# Which pressure brings ZnSiSe3 (Cm) to the wanted volume per atom

I searched for the pressure at which the volume per atom of ZnSiSe3 (Cm) is 23.4 Å³, give or take 0.1 Å³, using rVV10 in the unnamed code. The setup allows runs at 0, 0.5, 1, 1.5 and 2 GPa, but not at any other setting.

The first run, at 0 GPa, gave 24.6 Å³.

With the current value too high, and given that pressure lowers the volume per atom, the sensible next step was 1 GPa. It produced 23.7 Å³.

Going by a straight line through the last two points, about 1.33 GPa should hit the target. The nearest setting, 1.5 GPa, gave 23.4 Å³.

With that, the target of 23.4 Å³ is met within the tolerance, and the search is done.